This entry identifies which of 8 crystals that contain tungsten has an elastic constant C44 of 71.46 GPa, within 4.00 GPa. It calculates the elastic constant C44 for one candidate at a time with PET-OMat-S in UPET. The following table gives the volume per atom of each candidate from earlier calculations.

| candidate | structure | volume per atom (Å³) |
|---|---|---|
| RuWSi | P-62m | 14.151 |
| RuW3N4 | P3m1 | 11.766 |
| TaAl6W | P4/mmm | 15.640 |
| Sr2NiWS6 | Fm-3m | 20.913 |
| Ti2TaWN2 | P4mm | 12.526 |
| Nb4WCN4 | R3m | 11.042 |
| NiWP2 | P-3m1 | 13.652 |
| Ta2WMo3 | P4/mmm | 16.542 |

The search relies on a trend from earlier results for crystals that contain tungsten: where the volume per atom is larger, the elastic constant C44 is mostly lower.

The first candidate is RuWSi. Its elastic constant C44 is 101.76 GPa.

That is too high, so the next candidate has a larger volume per atom: Ta2WMo3, with a volume per atom of 16.542 Å³. It gives 71.93 GPa.

With this match, the search concludes after two runs.